In search of the right pressure: the band gap of MnSe (rock salt)

Calculations with LAK, performed in VASP, are used to locate the pressure at which MnSe (rock salt) has a band gap of 1.562 eV, within 0.010 eV. Before these calculations, the structures were relaxed with a different method, PBE. Within this study, a crystal can be computed at 0, 2, 4 and 6 GPa only.

The first run, at 0 GPa, gives 1.757 eV. With the extreme setting of the first run giving too high a result, every remaining candidate lay on a single side of it. Of these, 2 GPa was tried next, and the calculation returned 1.658 eV. Drawing a straight line through the last two points places the target near 3.9 GPa. The run is made at 4 GPa, the nearest possible setting, and returns 1.561 eV. The result falls within the tolerance, which concludes the search.